Pressure needed to reach a target lattice parameter c for K3Sb (P6_3/mmc)

For K3Sb (P6_3/mmc), runs with vdW-DF-cx in SIESTA 5.4.2 search for the pressure that brings the lattice parameter c to 9.859 Å, within 0.040 Å. At settings other than 0, 1.5, 3 and 4.5 GPa, no runs can be done.

With 0 GPa as the starting point, the value is 10.667 Å. So far the result is too high. Because pressure usually shortens the lattice parameters, the search turns to 3 GPa. The run there gives 10.059 Å.

From the last two results, a straight line suggests roughly 4.0 GPa. The nearest choice is 4.5 GPa, which gives 9.856 Å. This falls within the tolerance, so the search for 9.859 Å ends with three runs.

The table gives every run in order of execution.

```
pressure (GPa)   c (Å)
0               10.667
3               10.059
4.5              9.856
```